Selection of a candidate from crystals of three elements on the basis of band gap

Which of 12 crystals of three elements has a band gap of 5.0 eV within 0.2 eV? To answer this, candidates were calculated one after another using HSE06 as implemented in VASP. Prior to these calculations, the geometries were optimised with PBEsol.

The mean atomic mass of each candidate is already known and is listed below.

| candidate | structure | mean atomic mass (u) |
|---|---|---|
| GeSn3O8 | R3m | 46 |
| BaPb3Se4 | Pm-3m | 134 |
| BiSb6As | R3m | 127 |
| Mg3ZnO4 | R-3m | 25 |
| La2Se2O | Pnma | 90 |
| NaScO2 | R-3m | 25 |
| CsAlO2 | Fd-3m | 48 |
| Pb5Te4Se | R-3m | 163 |
| KVF3 | cubic perovskite | 29 |
| Zn2SeS | R3m | 60 |
| InTlTe5 | I-4 | 137 |
| MgHfN2 | I4_1/amd | 58 |

Among crystals of three elements, a higher mean atomic mass has in earlier results mostly gone with a smaller band gap. The selection of candidates was guided accordingly.

The first calculation, for InTlTe5, yields a band gap of 0.8 eV.

This is too low, so a crystal with a lower mean atomic mass was chosen next: KVF3, with a mean atomic mass of 29 u. It gives 3.1 eV.

Being below the target, this result points to a lower mean atomic mass. Mg3ZnO4, with 25 u, was therefore calculated next and gives 5.1 eV.

This is the crystal sought, identified after three runs.